Finding a crystal with a chosen volume per atom among crystals of space group C2/m

Using PBEsol in VASP, we work through 11 crystals of space group C2/m, one at a time, in search of a volume per atom of 17.15 Å³ within 0.50 Å³.

The mean atomic mass of each candidate is already known and appears in the following table.

```
candidate	mean atomic mass (u)
K2LaYTe4	102.05
Sc3GaN4	32.58
V2Cd2O7	39.88
CrAgS2	56.00
Ni2Ir3	138.81
K2BaSnO4	49.78
Si2C3	18.44
NaAl3Ag2O6	34.64
Li5NbO5	18.87
Zn3Te2Se	88.39
Ti2CuMo9	85.24
```

Earlier results for crystals of space group C2/m show that those with a higher mean atomic mass mostly have a larger volume per atom. This guides the choice of candidates. Our first calculation, for K2LaYTe4, gives a volume per atom of 35.99 Å³. To bring the result down, we take a crystal with a lower mean atomic mass, namely Li5NbO5 at 18.87 u. Its result is 9.61 Å³. A straight line through the last two results puts the target at a mean atomic mass of about 42.64 u. Of the remaining candidates, V2Cd2O7 comes closest, with 39.88 u, and gives 14.05 Å³. From a linear estimate through the last two results, the target lies at a mean atomic mass of about 54.55 u. The closest remaining crystal, CrAgS2 (56.00 u), gives 18.00 Å³. A linear estimate from the last two results places the target near a mean atomic mass of 52.53 u. The nearest remaining candidate is K2BaSnO4 (49.78 u), which yields 17.28 Å³. With this value within the tolerance, the search has found its crystal after five runs.